Goal: among 11 crystals that contain lithium, find one with a shear modulus of 118 GPa within 2 GPa. The shear modulus is computed with PBEsol in Quantum ESPRESSO 7.5 for one candidate after another.

The table below lists the mean nearest-neighbour distance of each candidate from earlier calculations.

| candidate | structure | mean nearest-neighbour distance (Å) |
|---|---|---|
| CsLi3F4 | Pm-3m | 2.5422 |
| LiTaO3 | P6_322 | 2.0045 |
| LiScPd2 | P4/mmm | 2.7202 |
| NaLiCl2 | P4/mmm | 2.6885 |
| NaLi3Te2 | Pn-3m | 2.9041 |
| NaLiSe | half-Heusler | 2.7835 |
| LiInS2 | R-3m | 2.6266 |
| Li4BrCl3 | Pm-3m | 2.5806 |
| Na3Li3Br2Cl4 | C2/m | 2.6141 |
| LiZrAlPd | F-43m | 2.7265 |
| RbLiSe | P4/nmm | 2.8972 |

Earlier results for crystals that contain lithium show that those with a larger mean nearest-neighbour distance mostly have a lower shear modulus. This relation guides the choice among the candidates.

1. Starting with LiInS2, I obtain a shear modulus of 36 GPa.
2. Below the target, so next comes LiTaO3, whose mean nearest-neighbour distance is smaller at 2.0045 Å. It gives 119 GPa.

That is within tolerance of the target, so this is the crystal the search was for.